Basal-plane product of resistivity and mean free path of Y2C (R-3m) and the biaxial strain in the (0001) plane required for a given value

The basal-plane product of resistivity and mean free path of Y2C (R-3m) is to be brought to 14.03 ×10⁻¹⁶ Ω m², within 0.04 ×10⁻¹⁶ Ω m², by adjusting the biaxial strain in the (0001) plane. Each run is a PBEsol calculation in VASP. Only the settings -3, -2, -1 and 0 % may be used for the runs.

Starting at 0 %, one obtains 14.54 ×10⁻¹⁶ Ω m².

At the extreme setting used first, the value was too high. This leaves only the settings on one side to be tried. The run at −1 % gives 14.05 ×10⁻¹⁶ Ω m².

This falls within the tolerance of the target, so the search ends.